Finding the biaxial strain in its plane that gave BN (single layer) a set mean nearest-neighbour distance

Task: find the biaxial strain in its plane at which the mean nearest-neighbour distance of BN (single layer) reached 1.4505 Å, within 0.0020 Å. Calculations were run with PBE in Quantum ESPRESSO 7.5. We could run the calculations at 0, +0.75, +1.5 and +2.25 %, and at no other settings.

Run 1 was made at +1.5 % and gave 1.4717 Å.

Result too high. Because stretching a crystal usually moves its atoms apart, the search moved to 0 %, which returned 1.4500 Å.

The search ended here, since the result was inside the tolerance. Total: two runs.